**Which of the films with (010) faces reaches a target electron affinity**

Using optB86b-vdW in VASP 6.6.1, we calculate the electron affinity of 12 films with (010) faces one after another until one reaches 3.2 eV within 0.1 eV. The calculations start from structures relaxed with PBEsol.

The table below lists the band gap of each candidate from earlier calculations.

\begin{tabular}{lrrr}
\hline
candidate & crystal structure & film & band gap (eV) \\
\hline
SiGe3(010) & Imm2 & 13.1 Å, H-capped & 0.332 \\
BaCSNCl(010) & P2\_1/m & 11.4 Å & 3.858 \\
Mg2SeS(010) & Pmmn & 16.0 Å & 2.005 \\
CsPbBr3(010) & Pnma & 9.1 Å & 3.179 \\
Ga2Se3(010) & Cc & 17.5 Å & 1.243 \\
GeSnTe2(010) & Cm & 8.6 Å & 0.445 \\
Ge2TeS(010) & Cm & 11.9 Å & 0.714 \\
MgZnO2(010) & Pmc2\_1 & 11.2 Å & 1.741 \\
Ga3InN4(010) & Cm & 6.5 Å & 1.219 \\
CsHClF(010) & Ima2 & 10.3 Å & 4.826 \\
Mg2SnS3(010) & Immm & 5.5 Å & 2.087 \\
Ge2SiN4(010) & P2\_1/m & 7.6 Å & 0.928 \\
\hline
\end{tabular}

The choice follows a trend from earlier results for films with (010) faces: those with a larger band gap mostly show a smaller electron affinity. A first calculation for Ga3InN4(010) gives 4.6 eV. The value exceeds the target, and we choose CsPbBr3(010), whose band gap is larger at 3.179 eV. It gives 2.8 eV. Since the result is too low, the next candidate has a smaller band gap. For Mg2SnS3(010) (2.087 eV), we obtain 2.9 eV. This is too low, so we turn to a crystal with a smaller band gap: MgZnO2(010), with 1.741 eV, gives 3.6 eV. The last two results place the target at a band gap of about 1.939 eV on a straight line. Nearest among the remaining crystals is Mg2SeS(010) (2.005 eV), which gave 3.1 eV. This crystal therefore matches the target of 3.2 eV, and the search stops after five runs.